The formation energy of 11 crystals of space group Cmmm is not yet known. One with -0.80 eV/atom, within 0.09 eV/atom, is wanted. They are calculated one at a time with PBEsol in VASP.

The mean atomic mass of each candidate is already known:

```
candidate    mean atomic mass (u)
ZrRu2Pb3O9                  70.60
SrLi2TaNbO7                 40.61
Al4NiIr2Ru                  81.52
Al4Ni3Pt                    59.89
Zn7SnSe4S4                  63.78
HfTiGe2                     92.90
Fe9Pd2Pt                    75.88
YIn3N4                      61.17
W2SiGeO8                    49.70
MnFeNiPt                    91.14
BaCuO2                      58.22
```

In crystals of space group Cmmm, mean atomic mass and formation energy mostly rise together, according to earlier results. So a higher mean atomic mass points to a higher formation energy. This guides the choice. BaCuO2 goes first and gives -1.66 eV/atom. Since this falls short of the target, the search moves to a higher mean atomic mass. Fe9Pd2Pt has 75.88 u and gives 0.05 eV/atom. A linear estimate from the last two results gives a mean atomic mass of about 67.10 u. The nearest remaining candidate is Zn7SnSe4S4, with 63.78 u. Its result is -0.45 eV/atom. A straight line through the last two results reaches the target at a mean atomic mass near 55.31 u. The closest candidate still left is Al4Ni3Pt (59.89 u), which gives -0.75 eV/atom. This is the crystal sought. The search took four runs.